For Mg3Zn3Cd2S8 (Cmm2), we look for the share of Zn replaced by Be that brings the band gap to 2.77 eV, allowing a tolerance of 0.05 eV. Each run is a calculation with PBE in GPAW. Before these calculations, the structures had been relaxed with a different method, r2SCAN. We should keep in mind that runs can only be made at the following settings: 0, 33.3, 66.7 and 100 %.

A first run at 66.7 % yields 2.64 eV.

The value is below the target. With a single point the direction is not yet known, so a second run follows at 100 %. It gives 2.88 eV.

Between the neighbouring settings 66.7 % and 100 % the result passes the target of 2.77 eV, yet neither run falls within the tolerance. The best we have is 100 %, which gives 2.88 eV. If we interpolate linearly, the target corresponds to about 85 %.